Among 10 crystals of three elements, the aim is a maximum zone-centre phonon frequency without LO shift of 616.7 cm⁻¹ within 20.0 cm⁻¹. Candidates are calculated one after another with PET-MAD-S 1.6 in UPET. Listed below is the mean nearest-neighbour distance for each candidate, as found in earlier calculations.

```
candidate                 mean nearest-neighbour distance (Å)
GaTlAs2 (P4/mmm)                                         2.76
Ca2AuC (Cmcm)                                            2.66
Li3AuBr4 (I4/mmm)                                        2.71
TaNb2C3 (R32)                                            2.26
Sc2VN3 (P-3m1)                                           2.15
IrAsS (Pmn2_1)                                           2.38
AgWO3 (cubic perovskite)                                 2.11
CuAgSn (R3m)                                             2.69
LiGaF4 (P-43m)                                           1.79
ZrAlAg (Imma)                                            2.81
```

For crystals of three elements, earlier results point to a trend: a larger mean nearest-neighbour distance mostly comes with a lower maximum zone-centre phonon frequency without LO shift. The choice of candidates follows it.

A first calculation, for IrAsS, yields a maximum zone-centre phonon frequency without LO shift of 361.6 cm⁻¹.

For LiGaF4, chosen for its smaller mean nearest-neighbour distance of 1.79 Å after a result that was too low, the calculation gives 649.6 cm⁻¹.

The next candidate, AgWO3, has a larger mean nearest-neighbour distance (2.11 Å), as the last result was too high. It gives 621.8 cm⁻¹.

With this crystal found, the search is complete after three runs.